Control of the transverse strain of GaTlAsP (P3m1) by the strain along [0001] under uniaxial stress

Calculations with MACE-MPA-0 in MACE 0.3.16 are used to find the strain along [0001] under uniaxial stress that brings the transverse strain of GaTlAsP (P3m1) to 0.6 %, within 0.1 %. Calculations are available only at the following settings: -2, -1, +1 and +2 %.

Starting at +1 %, the value comes out as -0.3 %. Because a crystal that is stretched in one direction usually shrinks across it and the value so far is too low, -1 % is the setting to try next. It gives 0.3 %. A straight line through the last two runs reaches the target at about -2.0 %. The nearest available setting, -2 %, gives 0.7 %. This is within the tolerance, which ends the search after three runs.